# Tuning the band gap of Pt3TeSe4S (single layer) by strain along a shortest lattice vector under uniaxial stress

The question here is which strain along a shortest lattice vector under uniaxial stress gives Pt3TeSe4S (single layer) a band gap of 1.215 eV, within 0.010 eV, and we settled it with SCAN calculations in VASP. Before the calculations, the structures were relaxed with a different method, PBEsol. Calculations are available only at -0.8, 0, +0.8 and +1.6 %, so the answer is limited to these settings.

We started at +1.6 %, which gives 1.440 eV.

With the first run at an extreme setting giving too high a value, there was only one way to go, and +0.8 % was run next, giving 1.369 eV.

By a linear estimate from the last two results the target lies near −0.94 %, so the next run was at −0.8 %, the closest available, giving 1.218 eV.

With this the target of 1.215 eV is met within the tolerance, and the search is complete.